Our goal here is a band gap of 0.408 eV for ZnHgS2 (P2), within 0.004 eV. We vary the strain along [001] under uniaxial stress and calculate each setting with PBEsol in GPAW. We can only run calculations at -2.4, -1.2, 0, +1.2 and +2.4 %, so those are the settings we have to work with.

At 0 %, our first calculation gives 0.373 eV. That lands below the target. To see which way to go, we run a second time at -1.2 % and get 0.391 eV. Fitting a straight line to the last two results, we land at roughly -2.3 %. The closest setting is -2.4 %, and there we get 0.407 eV. That falls inside the tolerance around the target, and we are done after three runs.